Task: among 12 crystals of space group C2/m, find one with a minimum direct gap of 1.5 eV, within 0.1 eV. Each candidate is calculated separately with r2SCAN in the unnamed code.

For each candidate, the formation energy was obtained in earlier calculations. The values are collected here.

| candidate | formation energy (eV/atom) |
|---|---|
| AlWO4 | -2.7072 |
| HfCu2Se3 | -0.8571 |
| Bi4AsIO4 | -0.9136 |
| Cd2Bi2O7 | -0.9224 |
| Sr2HfSnO6 | -3.0783 |
| Ba2YTaO6 | -3.4813 |
| MgTiO3 | -3.1824 |
| Sc2Se3 | -1.9248 |
| Sb4PIO4 | -0.8071 |
| Y3Sc2GaN6 | -1.6299 |
| Ba2Cu2O3 | -1.8356 |
| Cd4PbSe5 | -0.6673 |

Among crystals of space group C2/m, earlier results show that a higher formation energy mostly goes with a smaller minimum direct gap. We use this to choose the next candidate.

The search begins with Sb4PIO4, whose minimum direct gap is 0.3 eV. The result is too low, so the search moves to a lower formation energy. For Y3Sc2GaN6, with -1.6299 eV/atom, the value is 0.9 eV. The last two results, joined by a straight line, point to a formation energy of about -2.4527 eV/atom. Of those left, AlWO4 with -2.7072 eV/atom is nearest. It yields 1.4 eV. That is within the tolerance, so this crystal is the answer, found after three runs.